**Finding the biaxial strain in the (10-10) plane that gives SiO2 (P6_222) a set minimum direct gap**

The aim is to find the biaxial strain in the (10-10) plane that gives SiO2 (P6_222) a minimum direct gap of 7.658 eV, to within 0.008 eV. We run calculations with HSE06@PBE in GPAW to find it. The crystal structures were relaxed with PBEsol before these calculations. The runs are limited to -0.75, 0, +0.75 and +1.5 %.

The first result, at 0 %, is 7.642 eV. The result is too low. One run is not enough to show the direction. So we also run at +1.5 %, which gives 7.521 eV. The last step went the wrong way. So the next run is at −0.75 %, on the other side. It gives 7.683 eV. The search ends without a match. The target is 7.658 eV. The results for −0.75 % and 0 % lie on either side of it, but neither is close enough. The best is 0 %, which gave 7.642 eV. Linear interpolation puts the target at about −0.29 %.